## Screening crystals that contain oxygen for density

This section identifies which of 13 crystals that contain oxygen has a density of 6.4 g/cm³, within 0.2 g/cm³. The density is calculated for one candidate at a time with PBE in Quantum ESPRESSO 7.5. The candidates and their previously known mean atomic mass are as follows.

```
candidate   structure  mean atomic mass (u)
MgZnSi2O6          Cm                  24.2
ZnCuRh4O8       F-43m                  47.8
Cd2PbO4        I4/mmm                  70.9
GaAuO2       P6_3/mmc                  74.7
CO2            P6_222                  14.7
Ba2NbAlO6       Fm-3m                  49.1
Ga3InCu4O8      P-3m1                  44.1
YClO           P4/nmm                  46.8
GeFe2O4        spinel                  35.5
Ga3InCd2O8       R-3m                  48.3
Ti3VO8           C222                  26.9
La3ReO8          Cmcm                  60.9
BaNaSrClO6      F-43m                  37.9
```

In earlier work on crystals that contain oxygen, crystals with a higher mean atomic mass were mostly found to have a higher density. The search uses this tendency to select candidates.

GeFe2O4 is taken first and gives 5.5 g/cm³. The value lies below the target. The search therefore moves to YClO, with a higher mean atomic mass of 46.8 u, and obtains 4.5 g/cm³. Contrary to the guide, the result for YClO lies further from the target. The mean atomic mass alone does not decide the outcome, so the search proceeds. Since the result is too low, La3ReO8 is chosen next for its higher mean atomic mass (60.9 u). Its calculation yields 7.0 g/cm³. The value lies above the target. The search therefore moves to Ba2NbAlO6, with a lower mean atomic mass of 49.1 u, and obtains 6.3 g/cm³. This crystal thus meets the target of 6.4 g/cm³ within the tolerance and ends the search after four runs.